# Search for a given density of states near the Fermi level in crystals of space group I-4m2 that contain nitrogen

Question: which of 10 crystals of space group I-4m2 that contain nitrogen has a density of states near the Fermi level of 0.604 states/eV per atom, within 0.030 states/eV per atom? The density of states near the Fermi level is calculated with LDA in SIESTA, one candidate at a time.

The table lists the volume per atom of each candidate, as known from earlier calculations.

```
candidate  volume per atom (Å³)
Ti2W2CN                  12.128
Ga3AsN2                  14.350
Ti2V2CN                  11.520
Ti2Mo2CN                 12.173
AlIn2Sb2N                25.044
Au4NCl                   17.533
Ga3SbN2                  15.956
Al3AsN2                  13.430
In3AsN2                  18.900
Ti2Ru2CN                 11.214
```

For crystals of space group I-4m2 that contain nitrogen, earlier results suggest that the density of states near the Fermi level is mostly lower where the volume per atom is larger, so the choice follows the volume per atom.

First up is Ga3AsN2, at 0.093 states/eV per atom. To go up, the next choice is Ti2Ru2CN, whose volume per atom of 11.214 Å³ is smaller. It gives 0.680 states/eV per atom. A straight line through the last two results puts the target at a volume per atom of about 11.620 Å³. Of those left, Ti2V2CN comes nearest (11.520 Å³) and gives 0.591 states/eV per atom. This crystal fits the target, so the search stops here.